# Search over thickness of a film with (101) faces for a target density of states near the Fermi level of Zr2Ga (I4/mcm)

Using the unnamed code with PBEsol, we change the thickness of a film with (101) faces for Zr2Ga (I4/mcm) until its density of states near the Fermi level lies within 0.01 states/eV per atom of 1.02 states/eV per atom. You can run the calculation at 4.2, 6.3, 8.4 and 10.5 Å, but at no other setting.

A first calculation at 8.4 Å yields 1.04 states/eV per atom. Too high. With a single point the direction is unknown, so we try 4.2 Å, which gives 1.35 states/eV per atom. Wrong direction. The run at 10.5 Å, on the opposite side, gives 1.02 states/eV per atom. That meets the target 1.02 states/eV per atom within the tolerance. Search complete after three runs.

For reference, the following table collects the runs described above in the order in which they were made.

```
thickness (Å)  DOS within 0.2 eV of the Fermi level (states/eV per atom)
8.4                                                                 1.04
4.2                                                                 1.35
10.5                                                                1.02
```